Goal: a longitudinal speed of sound of 4.109 km/s, within 0.100 km/s. Candidates: 12 crystals of three elements. Method: PBEsol in the unnamed code, one candidate per run.

We already know the volume per atom of every candidate from earlier calculations. Here they are.

| candidate | structure | volume per atom (Å³) |
|---|---|---|
| Mg3ZnO4 | Cmmm | 9.4 |
| ThFe2Si2 | I4/mmm | 15.2 |
| GaIn3As4 | Amm2 | 26.8 |
| HfRuN | P3m1 | 13.1 |
| Zr2NbSi2 | P4/mbm | 17.3 |
| Ta4SiC3 | P6_3/mmc | 12.2 |
| Ga3AlAs4 | P-4m2 | 22.7 |
| Ti2TaGe6 | C222 | 15.6 |
| BePbN2 | I-42d | 11.8 |
| Ce3ZrO8 | C2/m | 12.5 |
| ZrV2C3 | I4/mmm | 10.2 |
| HfNbN2 | Pmm2 | 11.2 |

Earlier results for crystals of three elements show that a larger volume per atom mostly goes with a lower longitudinal speed of sound. This guides the choice.

1. The first candidate is Ta4SiC3. Its longitudinal speed of sound comes out at 6.078 km/s.
2. Above the target. Next candidate: Ga3AlAs4, with a larger volume per atom of 22.7 Å³. Result: 5.086 km/s.
3. This is too high. So the next crystal should have a larger volume per atom. We take GaIn3As4, with volume per atom 26.8 Å³. It gives 4.168 km/s.

This crystal meets the target of 4.109 km/s. The search ends after three runs.